# Matching a required surface energy within a set of films with (111) faces

Candidates: 8 films with (111) faces. Wanted: a surface energy of 1.5 J/m², allowing 0.1 J/m². Each is calculated in turn with PET-OMat-S in UPET. Mean nearest-neighbour distance for each candidate, from earlier calculations:

| candidate | crystal structure | film | mean nearest-neighbour distance (Å) |
|---|---|---|---|
| MnPt3(111) | Cu3Au type | 9.1 Å | 2.73 |
| AuPd3(111) | Cu3Au type | 9.1 Å | 2.81 |
| TaCo3(111) | Cu3Au type | 6.2 Å | 2.54 |
| Be2B(111) | antifluorite | 7.9 Å | 1.94 |
| Li2Se(111) | antifluorite | 17.2 Å | 2.58 |
| Ag3Pd(111) | Cu3Au type | 7.1 Å | 2.85 |
| In2Au(111) | antifluorite | 15.1 Å | 2.88 |
| FeNi3(111) | Cu3Au type | 8.2 Å | 2.45 |

Past results for films with (111) faces: where the mean nearest-neighbour distance is larger, the surface energy is mostly lower. Choosing candidates on that basis.

The first crystal calculated is TaCo3(111), giving 2.4 J/m². Too high, so next a crystal with a larger mean nearest-neighbour distance: In2Au(111) (mean nearest-neighbour distance 2.88 Å), which gives 0.5 J/m². From a linear estimate the target should lie at a mean nearest-neighbour distance of about 2.70 Å. The nearest candidate still untried is MnPt3(111), at 2.73 Å, which gives 1.6 J/m². Match found: this is the crystal that was looked for. Search closed.